The aim is to identify, among 13 crystals that contain indium, a crystal with a formation energy within 0.07 eV/atom of −0.70 eV/atom. The formation energy is obtained with PBEsol in VASP for a single candidate at a time. Known in advance for all candidates is the mean atomic mass, as listed here:

```
candidate           mean atomic mass (u)
GaIn7N8 (Pmm2)                     61.59
La2Ga3In9 (Cm)                    108.60
In3CuAu2 (P3m1)                   133.66
In2WMoAs2 (C2/m)                  109.88
Ga2InP3 (Cmc2_1)                   57.86
Al2In4SbN5 (Cm)                    58.75
InCuPtPb (F-43m)                  145.16
Sr2MgIn3Ag2 (I4mm)                 94.97
GaInGe (P6_3/mmc)                  85.72
YSc3InN5 (Cmcm)                    40.86
Ba2InAsO6 (P4/mmm)                 56.04
ScInTe2H2 (Pmm2)                   69.50
AlGa2InS6 (R3)                     47.36
```

Within crystals that contain indium, earlier calculations show that a higher formation energy mostly accompanies a higher mean atomic mass. Candidates are chosen with this in mind. YSc3InN5 is calculated first and gives −1.53 eV/atom. This is too low, so a crystal with a higher mean atomic mass is taken next: GaInGe, whose mean atomic mass is 85.72 u. It gives 0.14 eV/atom. The last two results, joined by a straight line, suggest a mean atomic mass of about 63.16 u. Among the candidates not yet calculated, GaIn7N8 (61.59 u) is closest. It gives −0.07 eV/atom. As the result exceeds the target, the next candidate should have a lower mean atomic mass. AlGa2InS6, with 47.36 u, gives −0.69 eV/atom. This crystal therefore meets the requirement, and the search ends.